### Screening crystals of space group P4_2/mnm for a chosen volume per atom

The search covers 9 crystals of space group P4_2/mnm, looking for a volume per atom of 12.78 Å³ within 0.30 Å³, and each candidate is calculated individually with PBEsol in the unnamed plane-wave code. Each candidate comes with a known mean atomic mass, listed here.

```
candidate	mean atomic mass (u)
NbNi4P2	55.66
MgO	20.15
MgTe	75.95
GeO2	34.88
Ga3Os	99.85
Ga3Ru	77.56
Fe2TeO6	37.25
MgSb2O6	40.42
MgC2	16.11
```

In earlier results for crystals of space group P4_2/mnm, those with a higher mean atomic mass have mostly had a larger volume per atom as well, and this guides the choice here.

1. For the first candidate, MgTe, the calculated volume per atom is 34.85 Å³.
2. As the result lies above the target, the search continues with MgC2, where the mean atomic mass is lower at 16.11 u, and obtains 12.59 Å³.

Since this meets the target value 12.78 Å³, the search is finished.